This section searches 11 crystals that contain scandium for an effective hole mass of 0.450 mₑ, within 0.060 mₑ. Calculations are done individually with GPAW, using PBE. The crystal structures had been relaxed with PBEsol before these calculations. Values of band gap for each candidate, from earlier calculations, are listed below.

```
candidate	band gap (eV)
Y2Sc6AlGaN10 (P1)	0.39
Sc4ZnCdO8 (F-43m)	3.11
ScInN2 (P2/m)	1.61
Sc2AlGaO6 (P-6m2)	3.25
ScGaCu2Se4 (I-4)	1.03
ScGa3O6 (R-3)	3.39
Cs2ScTlCl6 (Fm-3m)	3.29
LuSc5Ta2O14 (C2)	3.44
ScNbO4 (P-4m2)	1.88
ScAl2GaN4 (P-42m)	3.04
YScAlN3 (Imm2)	0.58
```

Earlier results for crystals that contain scandium show that those with a larger band gap mostly have a larger effective hole mass. This guides the choice of candidates.

1. The search starts with ScGa3O6, which gives 1.952 mₑ.
2. Too high. Moving to a smaller band gap, the next run is YScAlN3 (band gap 0.58 eV), with a result of 0.424 mₑ.

With this result the target of 0.450 mₑ is met. This is the crystal sought.